## Tuning the minimum direct gap of BeS (zinc blende) by thickness of a film with (110) faces

The thickness of a film with (110) faces that brings the minimum direct gap of BeS (zinc blende) to 3.21 eV ± 0.04 eV is sought, using PBE in Quantum ESPRESSO 7.5. Permitted settings for the runs are 5.2, 8.6, 12.1 and 15.5 Å. Intermediate values are not available.

The search begins at 12.1 Å, with a result of 3.35 eV. This is too high, and one run does not show which direction lowers it. A second run at 15.5 Å gives 3.36 eV. The last step went the wrong way. The next run, on the other side at 8.6 Å, gives 3.23 eV. The result lies within the tolerance, and no further runs are needed.

The table gives every run from the preceding steps, ordered as they were performed.

```
thickness (Å)  minimum direct gap (eV)
12.1                              3.35
15.5                              3.36
8.6                               3.23
```